For FeNi3 (Cmmm), the task is to tune the share of Ni replaced by Cu until the lattice parameter a is 5.0201 Å to within 0.0010 Å. The calculations were done with EAM in LAMMPS. Runs are limited to 0, 4.17, 8.33 and 16.67 %, and no other settings are available.

Starting at 4.17 %, the result is 5.0041 Å. The value is below the target, but a single run doesn't show the direction. A second run at 8.33 % gives 5.0104 Å. From the last two runs, a linear estimate gives about 14.7 %. The next run is at 16.67 %, the closest setting available, and it gives 5.0197 Å. That's within the tolerance, so the search is done.